### Worked exercise: finding the pressure that gives Cu2WSe2S2 (Fmm2) a chosen minimum direct gap

Our target is a minimum direct gap of 1.98 eV for Cu2WSe2S2 (Fmm2), with a tolerance of 0.02 eV. The quantity to vary is the pressure. Calculations are done with HSEsol in VASP 6.6.1. The crystal structures were relaxed beforehand with PBE+D3(BJ). The allowed settings are 0, 2, 4 and 6 GPa, and no others.

Step 1: run at 0 GPa. The value is 2.08 eV. The first setting lies at the end of the range. Its value is too high. So the search continues on the one side that is left, with 2 GPa. This gives 1.98 eV. The tolerance is met. The search took two runs.